Calculations with SevenNet-0 in SevenNet 0.13.0 are run on 15 crystals that contain tin, one after the other, until one has a mean nearest-neighbour distance of 2.15 Å within 0.04 Å. We already have the mean atomic mass for every candidate, as follows.

| candidate | mean atomic mass (u) |
|---|---|
| CaSn2PbO6 (P4/mmm) | 58.1 |
| HfSnPb2O6 (Fm-3m) | 80.8 |
| Ni2AuSn3 (P6_3/mmc) | 111.7 |
| Si5Ge6Sn (Pmm2) | 57.9 |
| Mn6GeSnC2 (P4/mmm) | 54.5 |
| SnPbO3 (I4/mcm) | 74.8 |
| SnPb6S7 (R-3) | 113.3 |
| Ba3NbSn2O9 (P-3m1) | 59.1 |
| BaZr2SnO6 (Pmm2) | 53.4 |
| SnSeS (R3m) | 76.6 |
| ZrHf2SnO8 (Pmm2) | 57.9 |
| SnPb3Te2Se2 (Pm) | 144.2 |
| Ba2NbSnO6 (Fm-3m) | 58.2 |
| SrCaNbSnO6 (P4mm) | 43.5 |
| GaCu6Sn (P-3m1) | 71.2 |

Earlier data on crystals that contain tin show a trend. A higher mean atomic mass mostly comes with a larger mean nearest-neighbour distance.

1. First candidate: Ba3NbSn2O9. Result: 2.26 Å.
2. The result exceeds the target. We move to BaZr2SnO6, with a lower mean atomic mass of 53.4 u, and get 2.17 Å.

This crystal matches the target. No further candidates are needed.